**Adjustment of share of Hg replaced by Zn toward a set lattice parameter c for Hg3SeS2 (Cm)**

The aim was to find the share of Hg replaced by Zn at which the lattice parameter c of Hg3SeS2 (Cm) reached 7.25 Å, within 0.03 Å. Calculations with Stillinger-Weber in LAMMPS were used. Runs were possible only at 0, 33.3, 50, 83.3 and 100 %.

A first calculation at 100 % returned 6.77 Å.

An initial value below the target, obtained at the limit of the range, left settings on only one side to try. Next was 83.3 %: 6.86 Å.

A linear estimate from the last two runs put the target near 11 %. The run at 0 %, the closest setting available, gave 7.27 Å.

As this lay within the tolerance, the search stopped here, having used three runs.

The runs were carried out in the following order.

```
share replaced (%)  c (Å)
100                  6.77
83.3                 6.86
0                    7.27
```